Among 8 crystals of three elements, we look for a Young's modulus of 30.9 GPa within 3.0 GPa, computing each candidate with RPBE in the unnamed code. The table below lists the mean nearest-neighbour distance of each candidate from earlier calculations.

| candidate | mean nearest-neighbour distance (Å) |
|---|---|
| Al2NiRu (P4/mmm) | 2.58 |
| CdHg2Se3 (P3m1) | 2.74 |
| CdHg2S3 (P3m1) | 2.62 |
| Mg3GaC (Pm-3m) | 2.41 |
| Mg3GaP (Pm-3m) | 2.67 |
| ZrTiH2 (Pmmm) | 1.94 |
| CdHg2Te3 (P3m1) | 2.92 |
| Mg3GaN (Pm-3m) | 2.35 |

Among crystals of three elements, a larger mean nearest-neighbour distance has mostly gone together with a lower Young's modulus in earlier results, and the search makes use of this.

For CdHg2Se3, the first candidate, we obtain a Young's modulus of 36.9 GPa.

To lower the result, we pick CdHg2Te3, whose mean nearest-neighbour distance is larger at 2.92 Å. The calculation gives 32.3 GPa.

This crystal matches the target of 30.9 GPa, and the search stops after two runs.